Finding a crystal with a given elastic constant C44 among crystals that contain antimony

The task is to find, among 10 crystals that contain antimony, one with an elastic constant C44 of 4.3 GPa to within 0.6 GPa. I run SevenNet-0 in SevenNet 0.13.0 for one candidate after another.

From earlier calculations I already have the formation energy for every candidate:

```
candidate           formation energy (eV/atom)
MnNi2Sb (P6_3/mmc)                      -0.106
Ga5Sb2As2P (R3m)                        -0.248
Sr4BiSb (I4mm)                          -0.838
BaTaSbO6 (P312)                         -2.482
Ga5SbAs2P2 (R3m)                        -0.310
In5SbAs2P2 (R3m)                        -0.180
Al2SbAs (R3m)                           -0.316
Al2GaBSb4 (P3m1)                         0.092
Al4Sb3As (P-43m)                        -0.250
AlInSbAs (P3m1)                         -0.220
```

In earlier results for crystals that contain antimony, the elastic constant C44 mostly went down when the formation energy went up. This guides the search.

First I calculate Ga5SbAs2P2 and get 21.3 GPa. That is too high, so I take a crystal with a higher formation energy next: MnNi2Sb, whose formation energy is -0.106 eV/atom. It gives 4.2 GPa. That matches the target of 4.3 GPa within the tolerance, and I stop after two runs.